Locating a wanted mean nearest-neighbour distance among crystals of space group Cm

Here the question is which of 16 crystals of space group Cm reaches a mean nearest-neighbour distance of 2.52 Å, within 0.03 Å. We answer it by calculating one candidate after another with vdW-DF-C09 in SIESTA.

We already know the mean atomic mass of every candidate and list it below.

```
candidate     mean atomic mass (u)
AlGaIn2Sb3As                 95.82
Al4BP5                       27.36
Ti2TeSe2S                    68.89
Cd4HgTe5                    128.82
Al7InAs3P5                   42.71
Zn2CdO3                      48.53
ZrHf2TeSeS4                  87.00
TiSn2TeSeS4                  68.90
Zn2SeS                       60.45
YAl3PN3                      30.36
Si2GeSn5                     90.29
Ga2In3N5                     55.39
Ta3NbN4O4                    62.98
YAl3P2N2                     32.48
Al3B3P2N4                    19.28
Ge2Sn2C                      78.94
```

Among crystals of space group Cm, a higher mean atomic mass mostly goes with a larger mean nearest-neighbour distance, as earlier results show. The search uses this to pick candidates.

The search starts with YAl3P2N2, whose mean nearest-neighbour distance comes out at 2.08 Å. The value lies below the target, and TiSn2TeSeS4, with a higher mean atomic mass of 68.90 u, comes next. The calculation yields 2.56 Å. From the last two results, a linear estimate places the target at a mean atomic mass of about 65.87 u. We choose Ta3NbN4O4, whose mean atomic mass of 62.98 u is nearest, and obtain 1.94 Å. To raise the result, the next candidate is Ti2TeSe2S, whose mean atomic mass of 68.89 u is higher. It gives 2.52 Å. The search therefore ends with this crystal, after four runs.